# Finding the pressure at which K5ICl4 (R-3m) reaches a chosen lattice parameter a

Calculations with PBEsol in Quantum ESPRESSO 7.5 are used to find out which pressure brings the lattice parameter a of K5ICl4 (R-3m) to 4.364 Å, to within 0.010 Å. It should be kept in mind that runs are possible only at 0, 1, 2 and 4 GPa.

At 0 GPa, the first calculation gives 4.498 Å. The current result is too high. From physics it is known that pressure usually shortens the lattice parameters. Following this, the next run used 1 GPa and gave 4.425 Å. A straight line through the last two runs reaches the target at about 1.8 GPa. The nearest setting available is 2 GPa, which gives 4.367 Å. With this value inside the tolerance, the search is finished.

To make the steps easier to follow, every run described above is listed in the table below in the order it was made.

```
pressure (GPa)  a (Å)
0               4.498
1               4.425
2               4.367
```